# KSbSe2 (P2/c): setting the volume per atom by way of the strain along [001] under uniaxial stress

Here the task is to find which strain along [001] under uniaxial stress gives KSbSe2 (P2/c) a volume per atom of 35.32 Å³, within 0.03 Å³, and PBE calculations in VASP 6.6.1 do the work. What we have to work with is a fixed set of settings, namely 0, +1.5, +3 and +4.5 %.

First we try 0 %. That gives 34.64 Å³. The value so far is too low, and since stretching a crystal usually gives it more volume, the next setting to try is +1.5 %, which gives 34.88 Å³. From the last two runs, a straight line suggests about +4.2 %. So +4.5 % is next, being the nearest we have, and it comes out at 35.33 Å³. That is close enough, and with three runs made the search is finished.